Using PBE in VASP, I looked for the biaxial strain in the (001) plane at which the in-plane stress of MgZn2CdO4 (Amm2) equals 4.104 GPa to within 0.400 GPa. The settings available to me were limited to -2.4, -1.2, +1.2 and +2.4 %.

I began with +1.2 %, which gives 2.006 GPa. So far the value was too low. It is well established that more stretching needs more tensile stress, so the next setting to try was +2.4 %, and it gave 3.929 GPa. This falls within the tolerance, and I stopped there.